Selecting from single layers by effective electron mass

This search identifies, among 16 single layers, a crystal whose effective electron mass equals 0.86 mₑ within 0.03 mₑ, calculating one candidate at a time (rVV10, the unnamed code).

The band gap of each candidate is known from earlier calculations, as listed below.

\begin{tabular}{lr}
\hline
candidate & band gap (eV) \\
\hline
Sn2O3 & 1.809 \\
MnSb2F12 & 1.303 \\
Sb6Te4Se4S & 0.665 \\
TiGeTe6 & 0.358 \\
BiSbTeSe2 & 0.795 \\
MoS2 & 1.597 \\
PbSeO3 & 3.518 \\
MoSe2 & 1.397 \\
SiBiTe3 & 1.322 \\
Tl2O & 0.961 \\
MoTe2 & 1.032 \\
ScSiSe3 & 1.234 \\
InSbS & 1.592 \\
GeBiTe3 & 0.897 \\
PbBr2 & 2.679 \\
InS & 1.485 \\
\hline
\end{tabular}

Among single layers, a larger band gap has mostly gone with a larger effective electron mass in earlier results, and this guides the search.

The calculation begins with MoTe2 and yields 0.58 mₑ. To raise the result, the next candidate has a larger band gap: Sn2O3 at 1.809 eV, yielding 0.85 mₑ. This crystal fulfils the requirement, and the search is complete after two runs.